**Maximum zone-centre phonon frequency without LO shift of HfSnSe2S2 (P-3m1) as a function of biaxial strain in the (0001) plane**

At what biaxial strain in the (0001) plane does the maximum zone-centre phonon frequency without LO shift of HfSnSe2S2 (P-3m1) reach 339 cm⁻¹, within 1 cm⁻¹? Calculations with rev-vdW-DF2 in VASP are used to answer this. Calculations are available only at -1.5, -1, -0.5 and 0 %.

We start at 0 %, which gives 332 cm⁻¹. The value from the first run, at the end of the range, is too low. The search therefore continues on the one remaining side with -1 %, which yields 339 cm⁻¹. The target is reached at -1 %, where the value is 339 cm⁻¹. In total, two runs were made.